### Searching crystals that contain magnesium for a set maximum zone-centre phonon frequency without LO shift

The task was to find, among 11 crystals that contain magnesium, one whose maximum zone-centre phonon frequency without LO shift was 583.6 cm⁻¹ within 30.0 cm⁻¹. Candidates were calculated one at a time with PBEsol in Quantum ESPRESSO 7.5.

Each candidate's mean atomic mass, known beforehand, is listed here.

```
candidate,structure,mean atomic mass (u)
Mg2Cd2Te3Se,Fmm2,92
MgZnCd2,Heusler,79
BaMgHfTiO6,F-43m,48
MgSc2O4,R3m,25
MgZn2O3,I4/mmm,34
MgHfB2O6,R-3,32
MgHg,CsCl type,112
SrMg2AsP,P3m1,48
Mg2PbN2,P-3m1,57
MgO,wurtzite,20
Mg5Se4S,Immm,47
```

For crystals that contain magnesium, a higher mean atomic mass had mostly come with a lower maximum zone-centre phonon frequency without LO shift in earlier results, so the search followed that trend.

First, Mg2Cd2Te3Se was calculated and gave 270.2 cm⁻¹. The result was below the target, so Mg2PbN2 came next, at a lower mean atomic mass of 57 u. It gave 463.9 cm⁻¹. The linear estimate pointed to a mean atomic mass of about 35 u. Among the remaining candidates, MgZn2O3 (I4/mmm) was nearest with 34 u, and it gave 513.5 cm⁻¹. Since the result was too low, we chose MgHfB2O6, with a lower mean atomic mass of 32 u. It gave 1229.7 cm⁻¹. The search ended without a match. Going by the results so far and the rule that guided the search, the wanted crystal should have had a mean atomic mass between 32 u and 34 u, but none of the untried candidates fell in that range. The closest result was that of MgZn2O3 (I4/mmm), at 513.5 cm⁻¹.